Locating a crystal of specified longitudinal speed of sound among crystals of three elements

Which of 10 crystals of three elements has a longitudinal speed of sound of 4.52 km/s, within 0.10 km/s? The longitudinal speed of sound is calculated for one candidate at a time with SevenNet-0 in SevenNet. The mean nearest-neighbour distance of each candidate is known from earlier calculations and is listed below.

| candidate | structure | mean nearest-neighbour distance (Å) |
|---|---|---|
| YZrB4 | Immm | 2.109 |
| Zr2SeN | P4/mmm | 2.518 |
| Zr3Hf2O10 | C2/m | 2.205 |
| TaNiSi | half-Heusler | 2.439 |
| Al2CuAg | R3m | 2.622 |
| Al3CuPt | P3m1 | 2.496 |
| B2SbAs | P-4m2 | 2.151 |
| TiMo2N | P6_3/mmc | 2.296 |
| ZnCuO2 | P4/mmm | 2.120 |
| ScGaO3 | R32 | 2.017 |

Among crystals of three elements, a larger mean nearest-neighbour distance has mostly gone with a lower longitudinal speed of sound in earlier results, and the choice is guided by this. The first calculation, for ZnCuO2, yields 5.67 km/s. With the result above the target, TaNiSi follows, having a mean nearest-neighbour distance of 2.439 Å, which is larger. Its result is 4.47 km/s. The result falls within the tolerance of the target, so this is the crystal being sought.